Setting strain along [010] under uniaxial stress so that SrHgPBr (Pmm2) has the wanted minimum direct gap

Search over strain along [010] under uniaxial stress for SrHgPBr (Pmm2): the minimum direct gap should come to 0.72 eV within 0.01 eV. Calculations: LDA, ABINIT. Before the calculations, each structure was relaxed using PBE+D3(BJ). Only the settings -2, -1, 0, +1 and +2 % are open for runs.

At −2 % the calculation gives 0.85 eV. The first run used a setting at one end of the available range, and its value came out too high. Only settings on one side remain, so the next run uses 0 %. It gives 0.76 eV. The last two points put the target near +0.9 % on a straight line. Run at +1 %, the nearest available, gives 0.72 eV. Within tolerance at +1 % (0.72 eV). Total: three runs.